The question is which of 13 crystals that contain gallium reaches a band gap of 1.02 eV, within 0.08 eV. I compute the candidates one by one with TPSS in VASP. Before these calculations, the structures were relaxed with r2SCAN.

Below, the candidates are listed with their known mean atomic mass.

\begin{tabular}{lr}
\hline
candidate & mean atomic mass (u) \\
\hline
Al2Ga3Sb5 (C2) & 87.19 \\
Ga2CuAgSe4 (I-4) & 78.34 \\
Al2Ga2SbAs2P (Aem2) & 62.00 \\
MnCrGa (I4mm) & 58.89 \\
AlGa2Sb3 (Imm2) & 88.62 \\
Ga5GeSn2 (P3m1) & 82.33 \\
GaCuS2 (I-42d) & 49.35 \\
GaBi2SbTe6 (Cm) & 137.50 \\
Zr2Ga (I4/mcm) & 84.06 \\
Al3GaP4 (Cc) & 34.32 \\
Al5Ga3Sb2As6 (Cm) & 64.82 \\
ScGa5N6 (P3m1) & 39.80 \\
Al3GaCd2Se8 (C2) & 71.95 \\
\hline
\end{tabular}

Earlier results for crystals that contain gallium show that those with a higher mean atomic mass mostly have a smaller band gap. I used this to choose among the candidates.

Al5Ga3Sb2As6 comes first, and its band gap is 0.82 eV. Too low, so next comes MnCrGa with a lower mean atomic mass of 58.89 u, giving 0.00 eV. The result for MnCrGa moved away from the target, against the rule of thumb, so the mean atomic mass is not all that counts. I continue the search. Since the value is below the target, I choose Al3GaP4, whose mean atomic mass is lower at 34.32 u. Its result is 1.66 eV. The last two results, joined by a straight line, suggest a mean atomic mass of about 43.79 u. I take ScGa5N6 (39.80 u) as the nearest candidate left and get 2.01 eV. Contrary to the rule of thumb, ScGa5N6 took the value further from the target. The mean atomic mass clearly does not decide everything, and I go on. To bring the value down, I pick GaCuS2, with a higher mean atomic mass (49.35 u), and get 0.98 eV. This crystal meets the target of 1.02 eV, which ends the search.